I search for the biaxial strain in its plane that gives LaBiS2O (single layer) an electron affinity of 4.112 eV (tolerance 0.008 eV), calculating with revPBE+D3(BJ) in SIESTA 5.4.2. Structure relaxation was done earlier, with PBE. Runs are possible at -1.6, -0.8, 0, +0.8 and +1.6 % only, so I have to work with those points.

I start at 0 %, which gives 4.209 eV.

That is too high, and one run does not tell me which way to move, so I try −0.8 % next. It gives 4.164 eV.

Drawing a straight line through the last two results, I expect the target near −1.72 %. I run the closest setting, −1.6 %, and get 4.115 eV.

That is within the tolerance, so I stop here after three runs.